The task was to determine the pressure that brings the density of Se (R-3) to 6.065 g/cm³ within 0.050 g/cm³. I used HSE06+D3 in VASP for this. Please keep in mind that the runs are restricted to 0, 2, 4, 6 and 8 GPa.

The starting point was 6 GPa, where the result was 5.936 g/cm³. It is known that pressure raises the density. As the value was too low, the next run used 8 GPa, and the result was 6.182 g/cm³. Neither 6 GPa nor 8 GPa gives a result within the tolerance, although these two settings are neighbours and their results lie on either side of 6.065 g/cm³. Of the two, 8 GPa comes closest with 6.182 g/cm³. Interpolating linearly between them would put 6.065 g/cm³ at about 7.0 GPa.